## Selecting from crystals of space group R3m that contain selenium by volume per atom

We search 13 crystals of space group R3m that contain selenium for a volume per atom of 27.3 Å³. The tolerance is 0.4 Å³. Candidates are calculated one after the other with PBE+D3(BJ) in CP2K.

The mean atomic mass is known for every candidate. It is listed below.

\begin{tabular}{lr}
\hline
candidate & mean atomic mass (u) \\
\hline
GaAsTeSe2 & 86.04 \\
LiAlSe2 & 47.97 \\
ZnPbTeSe & 119.79 \\
ZnHgSe2 & 105.98 \\
Al2SeS & 41.25 \\
Bi2TeSeS & 131.32 \\
GaInSe2 & 85.62 \\
GaSe & 74.35 \\
AgBiTeSe & 130.86 \\
Bi2Sb2Se3S3 & 99.46 \\
Mg2SeS & 39.91 \\
GaInTeSe2 & 94.02 \\
SbAsTe2Se & 106.17 \\
\hline
\end{tabular}

This trend holds for crystals of space group R3m that contain selenium in earlier results: a higher mean atomic mass mostly means a larger volume per atom. It guides the next choice. First, AgBiTeSe: the volume per atom is 32.7 Å³. This is too high, so a crystal with a lower mean atomic mass is next: GaInSe2, with 85.62 u. It gives 27.1 Å³. With 27.1 Å³, GaInSe2 meets the target.